At which biaxial strain in the (001) plane does the in-plane stress of ZnCdTeSe (Pmm2) reach −0.855 GPa, within 0.100 GPa? Calculations with LDA in VASP 6.6.1 answer this. The choice of setting is limited to -2, -1, +1 and +2 %.

Start at −1 %. The result is −0.609 GPa. The value so far is too high. We know that more stretching needs more tensile stress. So the next setting is −2 %. It gives −1.251 GPa. No available setting hits −0.855 GPa. It lies between the results for −2 % and −1 %, and both are outside the tolerance. The best is −1 %, with −0.609 GPa. A straight line between the two results gives about −1.4 %.